### Searching crystals of three elements for a wanted Debye temperature

Which of 8 crystals of three elements has a Debye temperature of 370.6 K, within 20.0 K? The Debye temperature is calculated with r2SCAN+rVV10 in VASP, one candidate at a time. The mean atomic mass of each candidate is already known and is listed below:

```
candidate         structure  mean atomic mass (u)
GaInN2                 R-3m                 53.14
Sc3PbB                Pm-3m                 70.58
Zr3SnO8                 R-3                 43.36
KTaO3      cubic perovskite                 53.61
In4AsN3               P-43m                 72.03
TiSiC2                P-4m2                 24.99
HgPbTe2              P4/mmm                165.75
GaTlSe2              I4/mcm                108.01
```

Among crystals of three elements, earlier results show that a higher mean atomic mass mostly goes with a lower Debye temperature. We use this to choose the next candidate.

The search begins with KTaO3, whose Debye temperature is 624.4 K. Too high. A higher mean atomic mass is needed, so GaTlSe2 (108.01 u) is next, giving 171.6 K. Drawing a straight line through the last two results gives a mean atomic mass of about 84.10 u. The closest remaining candidate is In4AsN3, at 72.03 u, which gives 311.3 K. Since the result is too low, we pick a crystal with a lower mean atomic mass, namely Sc3PbB (70.58 u), and get 427.1 K. The search ends here with no crystal found. The results and the guiding rule indicate that reaching the target of 370.6 K would need a mean atomic mass between 70.58 u and 72.03 u. None of the remaining candidates has a mean atomic mass in that interval. Closest was Sc3PbB, at 427.1 K.